Selecting a candidate by density of states near the Fermi level from crystals that contain nitrogen

To find which of 8 crystals that contain nitrogen reaches a density of states near the Fermi level of 0.360 states/eV per atom (within 0.020 states/eV per atom), candidates were run one by one with PBE+D2 in Quantum ESPRESSO 7.5.

Listed below is the mean atomic mass of each candidate, known in advance.

```
candidate	structure	mean atomic mass (u)
CrN	rock salt	33.00
TiN	rock salt	30.94
MoN	rock salt	54.98
ZrN	rock salt	52.62
Mg4N	Pm-3m	22.25
Ti4C3N	Pm-3m	30.19
MoN	WC type	54.98
V2CN	P4/mmm	31.98
```

Earlier results for crystals that contain nitrogen show that those with a higher mean atomic mass mostly have a higher density of states near the Fermi level. This guides the choice of candidates.

A first calculation for MoN (rock salt) returns 0.840 states/eV per atom. Next, CrN, picked for its lower mean atomic mass of 33.00 u because the last value was too high. It returns 1.212 states/eV per atom. Against expectation, CrN lands further from the target. Mean atomic mass alone does not decide the outcome, and the search goes on. Next, Mg4N, picked for its lower mean atomic mass of 22.25 u because the last value was too high. It returns 0.362 states/eV per atom. Since this crystal fits, the search stops after three runs.